# How to find the biaxial strain in the (001) plane that gives GeSnO2 (P4/nmm) a wanted minimum direct gap

We want to find the biaxial strain in the (001) plane at which GeSnO2 (P4/nmm) has a minimum direct gap of 2.516 eV, allowing 0.007 eV either way. Each run is a calculation with mBJ in VASP 6.6.1. The geometry of each crystal comes from an earlier relaxation with rVV10, a separate method. Runs are available at -1.5, -0.75, 0, +0.75 and +1.5 % and at no other settings.

We start at 0 % and get 2.615 eV. We are above the target, so we need a second point to see the trend. At +1.5 % we get 2.515 eV. That result is close enough to 2.516 eV, and we can stop.